At which share of In replaced by Al does the lattice parameter c of InSe (R3m) come to 8.566 Å, within 0.010 Å? Calculations with r2SCAN+D3(BJ), carried out in VASP, are used to answer this. The settings for which runs can be made are limited to 0, 25, 50, 75 and 100 %. Values between or beyond these cannot be calculated.

Starting at 100 %, the calculation gives 8.488 Å. The first run, at the extreme setting, gave a value that was too low, which leaves only one direction open. The run at 50 % comes next and yields 8.659 Å. The straight line through the two most recent results meets the target at roughly 77 %. At 75 %, the nearest setting available, the result is 8.563 Å. The result agrees with the target of 8.566 Å within the tolerance, so the search is complete after three runs.